Among 11 crystals of space group I-4m2 that contain selenium, we looked for one with a band gap of 0.80 eV, within 0.10 eV. The band gap was calculated with PBEsol in VASP, candidate by candidate. Earlier work had computed the mean nearest-neighbour distance for all candidates. The values follow.

| candidate | mean nearest-neighbour distance (Å) |
|---|---|
| Be5SeS4 | 2.113 |
| SnPb4Se5 | 2.890 |
| ScInSnSe4 | 2.727 |
| Mg5SeS4 | 2.461 |
| Zn4CdSe3S2 | 2.401 |
| BeHg2Te2Se | 2.571 |
| Zn2HgSe2S | 2.433 |
| Hg5Se4S | 2.630 |
| Sc2AgAsSe2 | 2.579 |
| Zn2CdSe3 | 2.481 |
| Zn5TeSe4 | 2.467 |

We relied on a trend seen in crystals of space group I-4m2 that contain selenium. Where the mean nearest-neighbour distance was larger, the band gap was mostly smaller. The next candidate was picked on that basis.

A first calculation on ScInSnSe4 gave a band gap of 0.00 eV.

Too low. The next candidate needed a smaller mean nearest-neighbour distance. BeHg2Te2Se had 2.571 Å and gave 0.00 eV.

That was too low. So a crystal with a smaller mean nearest-neighbour distance came next: Zn4CdSe3S2, with 2.401 Å. It gave 1.19 eV.

From the last two results, a straight line pointed to a mean nearest-neighbour distance near 2.457 Å. We took Mg5SeS4, whose mean nearest-neighbour distance was 2.461 Å. It gave 2.85 eV.

Against the rule of thumb, Mg5SeS4 took us further from the target. Clearly mean nearest-neighbour distance was not the only factor. The search continued. Being too high, the result led to the choice of Zn2CdSe3, a crystal with a larger mean nearest-neighbour distance of 2.481 Å, which yielded 0.85 eV.

That was within the tolerance, so this crystal was the one sought. No more crystals were tried.